Task: find the biaxial strain in the (001) plane at which Si2GeO6 (C2) has an in-plane stress of -0.9 GPa (tolerance 0.2 GPa). Calculations are run with PBEsol in ABINIT. No settings other than -2.4, -1.2, +1.2 and +2.4 % can be run.

Starting at -2.4 %, a value of -2.0 GPa is found. The value so far is too low. Since more stretching needs more tensile stress, the next setting was taken on the side this indicates: +1.2 %, which gave 0.8 GPa. By a straight line through the two latest results, the target lies at about -1.0 %. The run at -1.2 %, nearest to it, gives -1.0 GPa. This falls within the tolerance, so no further settings were tried.